## Which of the crystals of space group I-42d has the entropy at 298 K we need

I looked for one of 10 crystals of space group I-42d with an entropy at 298 K of 32.40 J/(K·mol of atoms) within 0.90 J/(K·mol of atoms), calculating the candidates one by one with PBEsol in Quantum ESPRESSO 7.5. The table below gives the mean nearest-neighbour distance for each candidate, taken from earlier calculations.

```
candidate	mean nearest-neighbour distance (Å)
SiO2	1.62
SiS2	2.14
GaCuSe2	2.39
GaAlN2	1.91
CuPN2	1.76
MgGeN2	1.93
LiPN2	1.75
GeO2	1.76
Be2TeSe	2.28
AlCuTe2	2.58
```

Earlier results for crystals of space group I-42d show that those with a larger mean nearest-neighbour distance mostly have a higher entropy at 298 K, and I used that to guide the choice. For LiPN2, the first candidate, the entropy at 298 K came out as 10.06 J/(K·mol of atoms). Too low, so I moved to a crystal with a larger mean nearest-neighbour distance, namely GaCuSe2 (2.39 Å), which gave 36.11 J/(K·mol of atoms). Going by a straight line through the last two results, the target should lie at a mean nearest-neighbour distance near 2.30 Å. I chose Be2TeSe (2.28 Å), the closest of those not yet tried, and got 24.18 J/(K·mol of atoms). No luck, I'm sorry to say. The search is done, and whilst the results and the guiding rule suggest a mean nearest-neighbour distance somewhere from 2.28 Å to 2.39 Å, there isn't an untried candidate within those bounds. Of everything tested, GaCuSe2 came nearest, at 36.11 J/(K·mol of atoms).